Screening crystals that contain arsenic for a target effective hole mass

Here the question is which of 13 crystals that contain arsenic reaches an effective hole mass of 0.137 mₑ, give or take 0.020 mₑ. The effective hole mass is computed for one candidate at a time, with PBE in GPAW. All calculations start from structures previously relaxed with r2SCAN.

From earlier calculations we already know the minimum direct gap of every candidate, as the following table shows.

```json
[
  {"candidate": "Al4GaAs5", "structure": "Cm", "minimum direct gap (eV)": 1.7},
  {"candidate": "GaAl3As4", "structure": "Cm", "minimum direct gap (eV)": 1.1},
  {"candidate": "Al2AsP", "structure": "Cm", "minimum direct gap (eV)": 1.8},
  {"candidate": "Tl3AsSe3", "structure": "R3m", "minimum direct gap (eV)": 0.7},
  {"candidate": "Li2AsPS6", "structure": "Cm", "minimum direct gap (eV)": 1.8},
  {"candidate": "Al3Sb2As", "structure": "I-4m2", "minimum direct gap (eV)": 0.9},
  {"candidate": "As2Se3", "structure": "Pnma", "minimum direct gap (eV)": 0.8},
  {"candidate": "PbSbAsO6", "structure": "P312", "minimum direct gap (eV)": 2.5},
  {"candidate": "In7As2P5", "structure": "C2", "minimum direct gap (eV)": 0.3},
  {"candidate": "Al2InAsP2", "structure": "Cm", "minimum direct gap (eV)": 1.7},
  {"candidate": "AlGa2AsP2", "structure": "P3m1", "minimum direct gap (eV)": 1.4},
  {"candidate": "AlIn2AsP2", "structure": "P3m1", "minimum direct gap (eV)": 0.7},
  {"candidate": "Al2GaSb2As", "structure": "Imm2", "minimum direct gap (eV)": 0.6}
]
```

Among crystals that contain arsenic, a larger minimum direct gap has mostly gone with a larger effective hole mass in earlier results. This guides which candidate to try next.

First, Li2AsPS6 is calculated, with a result of 1.073 mₑ. The result lies above the target, so we pick In7As2P5, whose minimum direct gap of 0.3 eV is smaller. Its result is 0.069 mₑ. We next take Al2GaSb2As, whose minimum direct gap of 0.6 eV is closest to the linear estimate of 0.4 eV from the last two results. It gives 0.124 mₑ. So Al2GaSb2As is the crystal we were looking for, with a result of 0.124 mₑ.